One of 10 crystals of space group Ia-3 is to be identified whose density comes to 6.10 g/cm³, within 0.10 g/cm³. The candidates are calculated in turn with MACE-MPA-0 in MACE.

The table below gives the known mean atomic mass of every candidate.

```
candidate,mean atomic mass (u)
Si,28.1
Mg3P2,27.0
Hg3P2,132.7
Mg3As2,44.6
Cd3P2,79.8
Sn,118.7
Ge,72.6
Y2O3,45.2
Ga2O3,37.5
Cd3As2,97.4
```

For crystals of space group Ia-3, previous calculations indicate that the density is mostly higher where the mean atomic mass is higher. The candidates are selected on this basis.

Starting with Mg3As2, one obtains 3.06 g/cm³. The result falls short of the target. The next candidate is therefore Cd3As2, whose mean atomic mass is higher at 97.4 u. Its result is 5.96 g/cm³. Being below the target, the result points to a crystal with a higher mean atomic mass. For Sn, with 118.7 u, the calculation gives 6.03 g/cm³. This crystal is therefore the one sought, and the search ends.